Finding the biaxial strain in the (001) plane that gives ZrTiO4 (Pmma) a chosen electronic permittivity

Using PBEsol in the unnamed plane-wave code, we look for the biaxial strain in the (001) plane that brings the electronic permittivity of ZrTiO4 (Pmma) to 5.465, with a tolerance of 0.004. The available settings are limited to -4.5, -3, -1.5 and 0 %.

We start at 0 % and get 5.493. The value from the first run, made at one end of the range of settings, is too high. The remaining candidates all lie on one side of it. Taking −3 % next, we get 5.438. Drawing a straight line through the last two results, we expect the target near −1.5 %. We take the closest available setting, −1.5 %, and get 5.466. The result is close enough to the target, so we are done after three runs.